Identifying one of the crystals of two elements with a specified degree of spin polarisation near the Fermi level

Among 9 crystals of two elements, a crystal with a degree of spin polarisation near the Fermi level of 49 % is sought, within a tolerance of 2 %. Each candidate is calculated in turn, with TM in VASP 6.6.1. All calculations start from geometries relaxed with PBEsol. As a guide, the mean atomic mass of each candidate is tabulated below.

```
candidate   structure  mean atomic mass (u)
FeGe           P6/mmm                  64.2
Fe3Sn        P6_3/mmc                  71.6
Mn3Ge      Cu3Au type                  59.4
CoNi           P4/mmm                  58.8
FePb           P6/mmm                 131.5
FeSi           P6/mmm                  42.0
CrB2           P6/mmm                  24.5
Co3Mo        P6_3/mmc                  68.2
FeSn           P6/mmm                  87.3
```

In earlier work on crystals of two elements, crystals with a higher mean atomic mass have mostly shown a lower degree of spin polarisation near the Fermi level. The next candidate is chosen with this in mind.

The first calculation, for CoNi, yielded 66 %.

The result exceeds the target. The next candidate is therefore FeSn, whose mean atomic mass is higher at 87.3 u. Its result was 13 %.

Drawing a straight line through the previous two results pointed to a mean atomic mass of about 67.9 u. Among those left, Co3Mo (68.2 u) was closest. Its result was 11 %.

The result for Co3Mo moved away from the target, contrary to the rule of thumb. The mean atomic mass is evidently not the sole factor. The search continues. As the value is too low, the search moved to a lower mean atomic mass, choosing Mn3Ge (59.4 u). The calculation gave 48 %.

The result matches the target of 49 %, so this is the crystal that was looked for. The search took four runs.